This search finds the biaxial strain in the (001) plane that brings the density of Ni2BrCl3 (C2/m) to 3.99 g/cm³, with a tolerance of 0.01 g/cm³. All runs were done with rev-vdW-DF2 in VASP. Only the settings 0, +1, +2 and +3 % can be used here, so any value in between has to be judged from these runs.

The first run, at 0 %, gives 4.09 g/cm³. At this point the result is too high. It is known that stretching a crystal usually lowers its density. Following that, the next run uses +2 %, and the value there is 3.99 g/cm³. This is acceptably close to the target of 3.99 g/cm³, so the search is complete.